The question is which of 10 crystals of space group P-6m2 reaches a density of states near the Fermi level of 0.91 states/eV per atom within 0.01 states/eV per atom. Calculations with r2SCAN in Quantum ESPRESSO 7.5 address one candidate at a time. Structures: relaxed with PBE+D3(BJ) prior to these calculations. The mean atomic mass of each candidate is already known:

```
candidate  mean atomic mass (u)
ReWS4                        83
NbWS4                        67
WMoP2Br2                     84
VWS4                         61
WMoP2Cl2                     69
NbReS4                       68
NbCoS4                       47
NbMoS4                       53
AlPN2                        21
NbMnS4                       46
```

Among crystals of space group P-6m2, a higher mean atomic mass mostly goes with a higher density of states near the Fermi level, according to earlier results. The search uses this.

1. The search begins with VWS4, which gives 0.10 states/eV per atom.
2. Below target. ReWS4, whose mean atomic mass is higher at 83 u, gives 0.56 states/eV per atom.
3. That is too low. Next comes a crystal with a higher mean atomic mass: WMoP2Br2, at 84 u. It gives 0.91 states/eV per atom.

This crystal matches the target of 0.91 states/eV per atom. The search ends after three runs.